### On the pressure required for a given volume per atom of Sr2TiSnO6 (Fm-3m)

Calculations with rigid-ion Morse, performed in LAMMPS 22 Jul 2025, are used to determine the pressure at which Sr2TiSnO6 (Fm-3m) attains a volume per atom of 12.31 Å³, to within 0.02 Å³. The set of settings at which calculations were possible is limited to 0, 1.5, 3, 4.5 and 6 GPa.

The first calculation, at 0 GPa, gives 12.73 Å³.

Given that the present result is too high, and given that pressure lowers the volume per atom, the appropriate next setting is 1.5 GPa. It gives 12.62 Å³.

Drawing a straight line through the two most recent results suggests about 5.7 GPa. The run is therefore made at 6 GPa, the nearest available setting, and yields 12.31 Å³.

This lies within the tolerance around the target of 12.31 Å³, and the search ends after three runs.